Calculations with PET-OMat-S in UPET 0.3.1 are used to find at which share of Si replaced by Ga the lattice parameter a of HfTiSi4 (Amm2) comes to 3.651 Å, within 0.002 Å. The choice of setting is limited to 0, 5, 12.5 and 25 %.

At 0 %, the first run gives 3.620 Å.

The first run was at an end of the available range, and the result came out too low. This leaves settings on one side only. The next choice is 12.5 %, which gives 3.636 Å.

Drawing a straight line through the last two results gives about 24.2 %. At 25 %, the nearest setting, the result is 3.651 Å.

This lies within the tolerance. The search stops here, after three runs.